### Candidate search for a given effective electron mass among crystals of space group R3m

Which of 15 crystals of space group R3m has an effective electron mass of 0.28 mₑ, within 0.05 mₑ? The effective electron mass is calculated with PBE in VASP for one candidate at a time.

The table below lists the band gap of every candidate, taken from earlier calculations.

| candidate | band gap (eV) |
|---|---|
| ZnPbTe2 | 0.69 |
| Sc4Al2GaN7 | 0.70 |
| Mg3PbS4 | 1.58 |
| Ga3In4P7 | 0.52 |
| NbCu3Se3S | 1.40 |
| ZnCd4Se5 | 0.50 |
| Zn3AlGaO6 | 1.20 |
| Al5P4N | 0.58 |
| TaCu3SeS3 | 1.82 |
| K2ZrAlBO6 | 3.46 |
| Zn2Pb3SeS4 | 1.04 |
| Mg2ZnCdTe4 | 1.11 |
| LiAlSe2 | 0.73 |
| Al2Ga3As3P2 | 0.92 |
| LiScS2 | 1.92 |

Earlier results for crystals of space group R3m show that those with a larger band gap mostly have a larger effective electron mass. This guides the choice of candidates.

First candidate: LiAlSe2. Its effective electron mass is 0.18 mₑ.

Below target. Al2Ga3As3P2, whose band gap is larger at 0.92 eV, gives 0.07 mₑ.

For Al2Ga3As3P2 the result moved the wrong way. This shows that band gap alone does not determine the outcome. The search continues. As the result is too low, the search moves to a larger band gap, choosing Zn3AlGaO6 (1.20 eV). This gives 0.24 mₑ.

This crystal satisfies the search for 0.28 mₑ. Total: three runs.